At which strain along [001] under uniaxial stress does the band gap of Sb2Se3 (Pnma) reach 1.20 eV, within 0.01 eV? This was determined with r2SCAN+D3(BJ) calculations in VASP. For every crystal, the structure entering these calculations had first been relaxed with HSE06+D3. Runs are restricted to -2, -1, 0, +1 and +2 %.

At 0 %, the initial value is 1.13 eV. To see which way to move from a value that is too low, the setting is changed to +2 %, where the result is 1.20 eV. With this value inside the tolerance, the search is complete.